The task is set for AlGa2InO6 (Cm). At which biaxial strain in the (100) plane does its band gap come to 1.85 eV, within 0.01 eV? Calculations with PBEsol in SIESTA are used to answer this. A separate method, PBE, was used earlier to relax the structures. No settings other than 0, +0.5, +1 and +1.5 % can be used for the runs.

The search is started at 0 %. The result is 1.93 eV.

Too high a value was returned by the first run. That run had been made at an extreme setting. For this reason the remaining candidates all lie on one side, and +1 % is taken next. The result is 1.85 eV.

This is within the tolerance, and the search ends.